This section describes how I searched for the biaxial strain in the (001) plane at which the elastic constant C44 of ScAlN2 (P4/nmm) equals 182.3 GPa within 0.9 GPa, with calculations at the PBEsol level in Quantum ESPRESSO. Only 0, +0.8, +1.6 and +2.4 % can be used as settings.

A first run at 0 % results in 199.6 GPa. First run: an extreme setting, and the value is too high. There is nothing further out in that direction, so the search moves the other way. +0.8 % gives 196.2 GPa. The change was in the right direction but too small. Going further, to +1.6 %, gives 190.9 GPa. Drawing a straight line through the two most recent results puts the target at roughly +2.90 %. The nearest setting I can use is +2.4 %. It gives 182.6 GPa. The value is within the tolerance, so the search was complete after four runs.